At which shear strain between [001] and [110] does GaP (zinc blende) attain a band gap of 1.69 eV, within a tolerance of 0.02 eV? Calculations with rSCAN in GPAW are used to answer this. Runs can be carried out at 0, +1.5, +3 and +4.5 % only.

The search begins at 0 %, where the result is 1.90 eV. At the extreme setting used first, the computed value is too high. The remaining settings lie on a single side, and +3 % is taken next. It gives 1.68 eV. The deviation from 1.69 eV is within the tolerance. The search is therefore complete after two runs.